Which of 13 crystals that contain sulfur has a maximum zone-centre phonon frequency without LO shift of 316.60 cm⁻¹, within 8.00 cm⁻¹? Calculations with rev-vdW-DF2 in CP2K are run for one candidate at a time.

For each candidate, earlier calculations provide the mean nearest-neighbour distance. They are summarised below.

| candidate | structure | mean nearest-neighbour distance (Å) |
|---|---|---|
| PtSnSe2S2 | P-3m1 | 2.5862 |
| Bi2TeS2 | R-3m | 2.8993 |
| HfSnS4 | P-3m1 | 2.5822 |
| TiSeS | P3m1 | 2.4660 |
| ReSeS | P-6m2 | 2.4747 |
| As2Te2S | R3m | 2.7847 |
| TaWS4 | P-6m2 | 2.4465 |
| HfS2 | CdI2 type | 2.5430 |
| LiInSeS | I2_12_12_1 | 2.4811 |
| NbMoS4 | P-6m2 | 2.4550 |
| Pt2SnS6 | P-31m | 2.4331 |
| SiH2S | P4/mmm | 1.8073 |
| ZrSnSe2S2 | P2/m | 2.6457 |

For crystals that contain sulfur, the maximum zone-centre phonon frequency without LO shift has mostly decreased as the mean nearest-neighbour distance increased in earlier results. The choice of the next candidate follows this pattern.

The first candidate is LiInSeS. Its maximum zone-centre phonon frequency without LO shift comes out as 369.20 cm⁻¹. This result is too high. A crystal with a larger mean nearest-neighbour distance is taken next. This is HfS2, with a mean nearest-neighbour distance of 2.5430 Å, and it gives 329.28 cm⁻¹. The value exceeds the target, so the search moves to a larger mean nearest-neighbour distance. The next candidate, HfSnS4, has 2.5822 Å. It yields 344.03 cm⁻¹. For HfSnS4, the value moved the wrong way. The mean nearest-neighbour distance alone does not determine the result. Further candidates are examined. Since the result is too high, a candidate with a larger mean nearest-neighbour distance is chosen. PtSnSe2S2 has a mean nearest-neighbour distance of 2.5862 Å and gives 312.03 cm⁻¹. It meets the target of 316.60 cm⁻¹ within the tolerance. The search ends after four runs.